The density of Cs2In2Br3F3 (R3m) depends on the biaxial strain in the (0001) plane. We seek the setting that gives 5.080 g/cm³, within 0.010 g/cm³, using calculations with LDA in Quantum ESPRESSO 7.5. The search is restricted to the settings at which runs can be performed, namely 0, +1.2, +2.4 and +3.6 %.

The first run, at +1.2 %, gives 5.005 g/cm³.

We know from physics that stretching a crystal usually lowers its density. With the present value too low, the appropriate next setting is 0 %, and the calculation there gives 5.080 g/cm³.

This lies within the tolerance of the target, and the search ends here after two runs.